The target is a maximum atomic spin moment of 3.13 μB for MnFeNi9Pt (P3m1), with a tolerance of 0.01 μB. We vary the biaxial strain in the (0001) plane and calculate each setting with PBEsol in Quantum ESPRESSO. Keep in mind that calculations can be run only at -2.4, -1.6, -0.8 and 0 %, so the answer has to be one of these settings.

The first run, at 0 %, gives 3.21 μB.

Because the first run already sat at the end of the range and came out too high, every remaining setting lies on one side of it. We therefore continued with -0.8 % and obtained 3.19 μB.

We moved in the right direction, but not far enough. The next run is at -1.6 %, further on, and gives 3.16 μB.

A linear estimate from the last two runs puts the target near -2.40 %. We run at -2.4 %, the closest setting available, and get 3.13 μB.

Since this is within the tolerance, we stop here.